So, for GaPt2Bi (Pmmn): which biaxial strain in the (001) plane brings its density to 13.64 g/cm³, to within 0.01 g/cm³? We'll work it out with PET-OMat-S, using UPET 0.3.1. We can only run it at -3, -2, -1 and 0 %, so those are the settings to pick from.

Starting at -2 %, we get 13.74 g/cm³. So far the result is too high. The physics helps here: stretching a crystal usually lowers its density. Following that, we pick 0 %, which comes out at 13.64 g/cm³. This is close enough to 13.64 g/cm³, within the tolerance, so the search is done after two runs.